Selecting by elastic constant C13 from a set of crystals that contain nickel

Calculations with PET-OMAD-S in UPET, one candidate at a time, are used to find which of 10 crystals that contain nickel has an elastic constant C13 of 149.5 GPa, within 4.0 GPa.

We start from known values. The volume per atom of each candidate has been calculated before, and the table shows the results.

| candidate | structure | volume per atom (Å³) |
|---|---|---|
| ScNi2Si2 | I4/mmm | 13.55 |
| Co3NiSi4 | R3 | 10.65 |
| HfNi2Si2 | I4/mmm | 13.26 |
| TiNiRuSi2 | I-4m2 | 13.71 |
| La2ZnNiSe6 | R-3 | 21.76 |
| YNi2Si2 | I4/mmm | 14.57 |
| CaNi2As2 | I4/mmm | 16.07 |
| Al3Ni | P-6m2 | 14.19 |
| LaNi2Si2 | I4/mmm | 15.84 |
| Ni3Pb2Se2 | R-3m | 18.22 |

Earlier calculations on crystals that contain nickel show that the elastic constant C13 mostly decreases as the volume per atom increases. This rule, which we apply only to crystals that contain nickel, guides the choice.

A calculation for Al3Ni comes first and yields 71.6 GPa.

Since the value is too low, we look for a smaller volume per atom. Co3NiSi4, at 10.65 Å³, gives 146.3 GPa.

That matches the target of 149.5 GPa, and the search is complete.